## Finding the strain along [0001] under uniaxial stress that gives GaInCu2O4 (P-3m1) the wanted minimum direct gap

Question: at which strain along [0001] under uniaxial stress does GaInCu2O4 (P-3m1) reach a minimum direct gap of 1.076 eV, to within 0.010 eV? The answer comes from LDA calculations run in Quantum ESPRESSO. Before these calculations, all structures had been relaxed with PBEsol. We only have calculations at -2, -1, 0, +1 and +2 %, so those are the settings to choose from.

Starting at 0 %, we get 1.024 eV.

Too low so far. To see which way the value moves, we add a run at -2 %, which gives 1.137 eV.

Going by a straight line through the last two runs, the target should be at about -0.9 %. Running at the nearest setting, -1 %, gives 1.082 eV.

This lands within the tolerance around the target of 1.076 eV, so no further runs are needed.